At which strain along [001] under uniaxial stress does the maximum zone-centre phonon frequency without LO shift of CsAuCl3 (I4/mmm) reach 328.95 cm⁻¹, within 0.40 cm⁻¹? PBEsol calculations in VASP 6.6.1 answer this. Only 0, +0.8, +1.6 and +2.4 % are available as settings for the runs.

The search begins at 0 %, which gives 334.89 cm⁻¹. The run at the extreme setting returns a value above the target. This leaves settings on one side only, and the next candidate there is +1.6 %. It yields 329.14 cm⁻¹. With this run the target 328.95 cm⁻¹ is met within the tolerance. The search is complete after two runs.